The aim was a mean nearest-neighbour distance of 2.081 Å for TiCrC2 (R-3m), with a tolerance of 0.001 Å, reached by varying the strain along [0001] under uniaxial stress. All runs were done in UPET 0.3.1 at the PET-OMat-S level. Runs were available for -3.6, -2.4, -1.2 and 0 %, and only for these.

At 0 %, the starting point, the result was 2.085 Å. The result up to this point was too high, and stretching a crystal usually moves its atoms apart. The search accordingly moved to −1.2 %, where the value was 2.081 Å. The search ended here, since the result was within the tolerance.